### Searching crystals that contain magnesium for a given minimum direct gap

The search covers 11 crystals that contain magnesium, looking for a minimum direct gap of 1.2 eV give or take 0.1 eV. Each candidate is calculated in turn, with PBEsol+D3(BJ) in GPAW 26.7.0. The structures used here were relaxed in advance at the PBE level.

The table lists the mean atomic mass of each candidate, which is already known.

| candidate | structure | mean atomic mass (u) |
|---|---|---|
| Mg2Hg3Te4S | Cm | 119.28 |
| MgZnAl4O8 | F-43m | 23.26 |
| MgIn4CdO8 | F-43m | 51.71 |
| MgZn2CdS4 | P3m1 | 49.46 |
| MgAl4CdO8 | F-43m | 26.62 |
| MgI2O6 | P2_1 | 41.57 |
| MgSiO3 | C2/c | 20.08 |
| SrMgCl4 | Cmc2_1 | 42.29 |
| MgGa4CdO8 | F-43m | 38.83 |
| MgZn7O8 | Pm | 38.12 |
| Mg3ZnO4 | Pm-3m | 25.29 |

Earlier results suggest a rule for crystals that contain magnesium. Those with a higher mean atomic mass mostly show a smaller minimum direct gap, and the next candidate is picked accordingly.

The first candidate is MgI2O6, with a minimum direct gap of 3.4 eV. Since the value is too high, MgIn4CdO8 is chosen for its higher mean atomic mass of 51.71 u. Its result is 1.3 eV. The crystal matches the target of 1.2 eV, so no further crystals need checking.